Finding the thickness of a film with (11-20) faces that gives FeNi (R-3m) a wanted net spin moment per atom

At what thickness of a film with (11-20) faces does FeNi (R-3m) have a net spin moment per atom of 1.726 μB, to within 0.005 μB? I find out with calculations in VASP, using PBE. For this question I am restricted to runs at 3.8, 5, 6.3 and 7.6 Å.

The first run, at 5 Å, gives 1.748 μB.

Too high. To find the direction I need a second point, and at 7.6 Å I obtain 1.700 μB.

The target lies between the results at 5 Å and 7.6 Å, so I run next at 6.3 Å, between the two. It gives 1.725 μB.

The result falls inside the tolerance, and I stop the search at this point.